The task: find the strain along [100] under uniaxial stress that gives W2MoSi6 (C222) a volume per atom of 13.309 Å³, within 0.010 Å³. We calculate with PET-OMAD-S in UPET. The runs exist for -1.5, -0.75, 0, +0.75 and +1.5 %, and for no other settings.

We start at 0 %. The result is 13.284 Å³.

Here stretching a crystal usually gives it more volume. Our result is too low, so +0.75 % is the sensible next step. It yields 13.341 Å³. We find no suitable setting. The target of 13.309 Å³ falls between the results for the neighbouring settings 0 % and +0.75 %. Both lie outside the tolerance. Of the two, 0 % comes closest with 13.284 Å³. Interpolating in a straight line, we estimate the target at about +0.33 %.